This section seeks, among 13 crystals of space group Cm, one whose formation energy is -1.963 eV/atom within 0.080 eV/atom. Each candidate is calculated in turn with PBEsol in the unnamed code. The following table gives the known mean atomic mass of every candidate.

| candidate | mean atomic mass (u) |
|---|---|
| TaNbSb2 | 129.34 |
| Sn4Se5S3 | 80.49 |
| Ga3BSb3N | 74.91 |
| ScGa2In3N6 | 51.08 |
| Al5Ga3Sb4As4 | 70.68 |
| GePb2C | 124.76 |
| Ti4Al3Si5 | 34.40 |
| Cd3Hg3Te3Se2S | 125.98 |
| Sc2SiSnO7 | 31.70 |
| Al3In5As4P4 | 67.41 |
| AlGaIn2O6 | 42.23 |
| Al2In4As3P3 | 69.24 |
| B4As3P | 37.37 |

As earlier results for crystals of space group Cm show, those with a higher mean atomic mass tend to have a higher formation energy, which serves as a guide in choosing candidates.

For Ga3BSb3N, the first candidate, the formation energy comes out as 0.151 eV/atom. Next comes Sc2SiSnO7, chosen for its lower mean atomic mass of 31.70 u because the last result was too high, and it yields -2.831 eV/atom. Linear estimation from the last two results gives a mean atomic mass of about 44.28 u. Of the remaining crystals, AlGaIn2O6, at 42.23 u, lies nearest, and it yields -1.964 eV/atom. Since the result is close enough to the target of -1.963 eV/atom, this is the crystal sought, found after three runs.